Among 11 crystals of space group R-3m, one with a density of 6.5 g/cm³ (tolerance 0.4 g/cm³) is sought. Candidates are calculated one by one using PBE in VASP. Values of mean atomic mass, available for all candidates, are given in the following table.

| candidate | mean atomic mass (u) |
|---|---|
| CdMo2 | 101.4 |
| LaAlH6 | 21.5 |
| Ta6Mo | 168.8 |
| Sn2C3 | 54.7 |
| GaP | 50.3 |
| Hf2TaN2 | 113.2 |
| Na3Te2 | 64.8 |
| InSb2As3 | 97.2 |
| Si2P3 | 29.8 |
| InB2 | 45.5 |
| GeBr4 | 78.4 |

In earlier results for crystals of space group R-3m, mean atomic masses and densities mostly moved in the same direction: a higher mean atomic mass, a higher density. This trend guides the selection here. Starting with Hf2TaN2, the calculated density is 13.3 g/cm³. Too high. Moving to a lower mean atomic mass, InB2 (45.5 u) is calculated and yields 5.3 g/cm³. Linear estimate from the last two points: mean atomic mass about 55.7 u. The closest remaining candidate is Sn2C3, at 54.7 u, which yields 5.4 g/cm³. Too low. Moving to a higher mean atomic mass, Na3Te2 (64.8 u) is calculated and yields 3.4 g/cm³. The value for Na3Te2 went the wrong way, which shows that mean atomic mass is not all that counts. The search proceeds. Since the result is below target, InSb2As3 is chosen for its higher mean atomic mass of 97.2 u. It gives 6.4 g/cm³. The search ends here with this crystal. Total: five runs.